### Volume per atom of AlNi (CsCl type) as a function of strain along [001] under uniaxial stress

Which strain along [001] under uniaxial stress gives AlNi (CsCl type) a volume per atom of 12.162 Å³, within 0.005 Å³? Runs with PBE in CP2K settle it. Runs are possible only at the following settings: 0, +1.2, +2.4 and +3.6 %.

First run: +1.2 %, result 12.132 Å³. So far the result is too low. Because stretching a crystal usually gives it more volume, the search moves to +3.6 %, which gives 12.194 Å³. A straight line through the last two runs reaches the target at about +2.4 %. The nearest available setting is +2.4 %, which gives 12.164 Å³. The result lies within the tolerance, so no further run is needed.